The band gap of GaB5As6 (Pmm2) depends on the strain along [001] under uniaxial stress. Runs with r2SCAN in GPAW are used to find where it comes to 0.39 eV, within 0.01 eV. Runs can only be done at -3, -2, -1 and 0 %. Nothing in between is available.

At −2 %, the first calculation yields 0.45 eV.

With the value too high and no trend from one run, the next calculation at 0 % gives 0.56 eV.

A straight line through the two latest runs crosses the target at about −3.1 %. The run at −3 %, nearest to this, gives 0.39 eV.

This meets the target: at −3 %, the value is 0.39 eV.